Choice of pressure for a target lattice parameter b of MgHgH3F (Amm2)

The aim is to find the pressure at which the lattice parameter b of MgHgH3F (Amm2) reaches 6.377 Å, within 0.020 Å. Calculations with PBEsol in ABINIT are used. Results can be obtained for 0, 2, 4 and 8 GPa, but not for intermediate or other settings.

We start at 0 GPa and obtain 6.513 Å.
The current value is too high, and pressure usually shortens the lattice parameters. The search therefore moves to 2 GPa, which yields 6.391 Å.
This lies within the tolerance, and the search is complete.